Among 14 crystals that contain oxygen, we look for a minimum direct gap of 2.79 eV, allowing a tolerance of 0.20 eV. The minimum direct gap is computed with r2SCAN+D3(BJ) in GPAW, one candidate at a time. The calculations start from structures that had been relaxed with PBEsol. The following table gives the mean atomic mass, which is known for all candidates.

```
candidate	structure	mean atomic mass (u)
In2SiGeO7	Cm	40.21
ZnCdO2	P3m1	52.45
Na2GeO3	Cmc2_1	27.77
LaAl2BiO6	R32	49.78
Sr2SnO4	I4/mmm	51.14
Al2O3	C2/m	20.39
Na2Li2SO	R-3m	17.99
AlPO4	I-4	20.33
Ba2NaBrO6	Fm-3m	47.35
MgZnO2	P-6m2	30.42
SnSiO4	P6_3	35.13
Ga2O3	Cmcm	37.49
AlAsO4	I-4	27.65
GeO2	P3_221	34.88
```

Among crystals that contain oxygen, a higher mean atomic mass has mostly gone together with a smaller minimum direct gap in earlier results, and the choice of candidates is guided by this.

1. Starting with Na2GeO3, we obtain a minimum direct gap of 3.98 eV.
2. With the result above the target, we continue with SnSiO4, whose mean atomic mass is higher at 35.13 u. It gives 3.84 eV.
3. The value exceeds the target, so we turn to a higher mean atomic mass and calculate In2SiGeO7 (40.21 u), which yields 3.20 eV.
4. From the last two results, a linear estimate suggests a mean atomic mass of about 43.46 u. We therefore calculate Ba2NaBrO6, whose mean atomic mass of 47.35 u is the closest left, and obtain 1.40 eV.

The search ends here without a match for the target of 2.79 eV. The results obtained so far, read alongside the guiding rule, indicate that the wanted crystal should have a mean atomic mass between 40.21 u and 47.35 u. No candidate that remains untried has a mean atomic mass in this interval. Of the crystals computed, In2SiGeO7 came closest, with a value of 3.20 eV.